Which of 17 films with (100) faces that contain nitrogen has an ionisation energy of 4.076 eV, to within 0.100 eV? The ionisation energy is calculated for one candidate after another with r2SCAN in the unnamed plane-wave code.

From earlier calculations, mean nearest-neighbour distance is already known for each candidate:

| candidate | crystal structure | film | mean nearest-neighbour distance (Å) |
|---|---|---|---|
| Sc3Al2N5(100) | C2/m | 6.9 Å | 1.98 |
| YSc2InN4(100) | I-4m2 | 11.6 Å | 2.23 |
| Sc5AlN6(100) | C2/m | 6.6 Å | 2.13 |
| LiSiNO(100) | Pca2_1 | 13.1 Å | 1.69 |
| Sc3GaIn2N6(100) | C2/m | 4.8 Å | 2.12 |
| AlGa2N3(100) | Imm2 | 4.7 Å | 1.84 |
| Hf2N2O(100) | C2/m | 17.8 Å | 2.10 |
| Al2GaInN4(100) | I-4 | 6.8 Å | 1.86 |
| SiGeN2O(100) | P2_1 | 9.5 Å | 1.67 |
| Sc4InN5(100) | C2/m | 13.8 Å | 2.13 |
| CsCSN(100) | Pnma | 12.3 Å | 1.79 |
| Sc4AlN5(100) | I4/m | 6.9 Å | 2.05 |
| MgGa2SiN4(100) | I-42m | 11.4 Å | 1.82 |
| Sc2GaN3(100) | Cmc2_1 | 5.4 Å | 2.00 |
| Sc3GaN4(100) | I4/mmm | 6.7 Å | 2.16 |
| CaPdBN(100) | P4/nmm | 9.3 Å | 1.83 |
| Lu2Si3N4O3(100) | P-42_1m | 7.6 Å | 1.72 |

Guiding the choice is a rule from earlier results for films with (100) faces that contain nitrogen: as mean nearest-neighbour distance rises, ionisation energy mostly falls.

A first calculation on LiSiNO(100) yields 6.176 eV.

Too high. Next is Sc3Al2N5(100), whose mean nearest-neighbour distance of 1.98 Å is larger, with a result of 4.633 eV.

Next, Hf2N2O(100) is chosen, since its mean nearest-neighbour distance of 2.10 Å lies nearest to the 2.08 Å given by a straight line through the last two results. It gives 4.975 eV.

Contrary to the rule of thumb, the value for Hf2N2O(100) lies further off, so mean nearest-neighbour distance does not settle everything. The search goes on from here. Since the result is above the target, YSc2InN4(100) is chosen next for its larger mean nearest-neighbour distance of 2.23 Å. Its result is 3.813 eV.

From the last two results, a straight line points to a mean nearest-neighbour distance of about 2.20 Å. Closest to that is Sc3GaN4(100), with 2.16 Å, which gives 3.956 eV.

Joining the last two results by a straight line gives a mean nearest-neighbour distance of about 2.10 Å. Sc3GaIn2N6(100), with 2.12 Å, is nearest among those left and yields 4.012 eV.

With this result the crystal that was looked for has been found.